The Drude plasma energy of ZrRu (CsCl type) depends on the biaxial strain in the (001) plane, and the task is to find the setting at which it equals 4.410 eV within 0.040 eV. All calculations use PBE in VASP 6.6.1. Only the settings -3, -1.5, 0, +1.5 and +3 % are available for the runs.

The search begins at 0 %, where the result is 4.662 eV.

Because the result is too high and a single run cannot reveal the direction to take, a further calculation follows at +3 %. It gives 4.427 eV.

This result lies close enough to the target, so no further runs are needed.